## Search for the biaxial strain in the (001) plane that gives NbW2 (Fmmm) the wanted volume per atom

Here the question is at what biaxial strain in the (001) plane the volume per atom of NbW2 (Fmmm) comes to 17.057 Å³ within 0.020 Å³, and it is answered by MACE-MPA-0 calculations run in MACE 0.3.16. Only the settings 0, +0.8, +1.6 and +2.4 % were accessible in the calculations.

A value of 16.712 Å³ is obtained in the first run, at 0 %. Because stretching a crystal usually gives it more volume, a result that is too low points to +0.8 % as the next setting. That run gives 16.834 Å³.

A linear estimate from the last two points puts the target near +2.26 %, so the next run is at +2.4 %, the closest available setting. It yields 17.070 Å³. This meets the target: at +2.4 % the value is 17.070 Å³, after three runs in total.